This section describes a search among 10 crystals that contain chromium for a bulk modulus of 207 GPa, within a tolerance of 5 GPa. Each candidate was calculated in turn with MACE-MPA-0 as implemented in MACE. Earlier calculations give the volume per atom of every candidate. These values are collected in the table below.

| candidate | structure | volume per atom (Å³) |
|---|---|---|
| Cr2FeAuO4 | C2/m | 12.117 |
| VCrNi8 | P4/m | 11.139 |
| Cr6AlGa | Pm-3 | 12.274 |
| CrMo3N4 | P-3m1 | 9.631 |
| CrW2O9 | Cmmm | 14.942 |
| Sr2TiCrO6 | P4/mmm | 12.072 |
| CrMoN2 | R-3m | 9.627 |
| Ti4CrAlN2 | P-6m2 | 12.849 |
| Cr4InAuSe8 | F-43m | 22.611 |
| TaCrN | P4/nmm | 11.158 |

For crystals that contain chromium, earlier results indicate that the bulk modulus is mostly lower where the volume per atom is larger. The choice of candidates follows this trend.

The search begins with CrMoN2. Its bulk modulus is 220 GPa. This is above the target, so we turned to CrMo3N4, whose volume per atom of 9.631 Å³ is larger. Its result is 412 GPa. For CrMo3N4, the value moved away from the target instead of toward it. Clearly the volume per atom is not the only factor, but the search goes on. Since the result is too high, we moved to a larger volume per atom and calculated CrW2O9 (14.942 Å³), obtaining 135 GPa. From the last two results, a straight line suggests a volume per atom of about 13.562 Å³. The nearest candidate still available is Ti4CrAlN2, with 12.849 Å³, and its result is 154 GPa. The value lies below the target. A crystal with a smaller volume per atom is therefore next: VCrNi8, whose volume per atom is 11.139 Å³. It gives 204 GPa. This crystal is the one we were looking for, and the search ends here.